## Dependence of the mean nearest-neighbour distance of Al3NO3 (R-3m) on the strain along [0001] under uniaxial stress

This section determines the strain along [0001] under uniaxial stress that brings the mean nearest-neighbour distance of Al3NO3 (R-3m) to 1.8488 Å, to within 0.0007 Å, using PET-OMat-S+D3(BJ) as implemented in UPET. Calculations are available only at the settings -1, 0, +1 and +2 %.

A first calculation at 0 % gives a value of 1.8535 Å. At this stage the value was too high. It is known that stretching a crystal usually moves its atoms apart. The search therefore turned to -1 %, and the result was 1.8492 Å. The run at -1 % gives 1.8492 Å, which is close enough to 1.8488 Å. The search ends after two runs.